## Finding the share of S replaced by Se at which SnS2 (Fd-3m) reaches a chosen longitudinal speed of sound

The aim is a longitudinal speed of sound of 3.17 km/s for SnS2 (Fd-3m), within 0.04 km/s, by changing the share of S replaced by Se. Each setting was calculated with SevenNet-l3i5, using SevenNet. Keep in mind that we can only run the calculations at 0, 25, 62.5, 75 and 100 %, so the answer has to be one of those settings.

The first run, at 75 %, gives 3.07 km/s.
Too low so far. To see which way the value moves, a second run was made at 62.5 %, with the result 3.18 km/s.
This result is within the tolerance, which ends the search.
To hit 3.17 km/s exactly, interpolation between the runs suggests a setting near 63.6 %.